We are given 12 crystals of space group R-3c that contain oxygen. We look for one whose band gap equals 2.949 eV to within 0.200 eV. Each candidate is calculated separately with HSEsol in VASP 6.6.1. The geometries used here come from an earlier relaxation with PBEsol.

For all candidates, the mean atomic mass is known in advance. The values are as follows.

| candidate | mean atomic mass (u) |
|---|---|
| Sc2O3 | 27.58 |
| AlBO3 | 17.16 |
| MgCO3 | 16.86 |
| Al2O3 | 20.39 |
| Bi2O3 | 93.19 |
| InBO3 | 34.73 |
| LuBO3 | 46.76 |
| Cr2O3 | 30.40 |
| ScBO3 | 20.75 |
| ZrPb4O6 | 92.37 |
| CdCO3 | 34.48 |
| Ga2O3 | 37.49 |

Among crystals of space group R-3c that contain oxygen, a higher mean atomic mass mostly goes with a smaller band gap. This is known from earlier results. It helps us choose the next candidate.

The search begins with InBO3, which gives 4.619 eV. That value is too high. A higher mean atomic mass should help, so we try LuBO3 (46.76 u). The result is 6.887 eV. With LuBO3, the search took a step backwards. The mean atomic mass is evidently not the only influence. We keep searching. We are above the target. We therefore move to a higher mean atomic mass. The candidate Bi2O3 has 93.19 u and gives 3.053 eV. This lies within the tolerance. The search therefore stops at this crystal.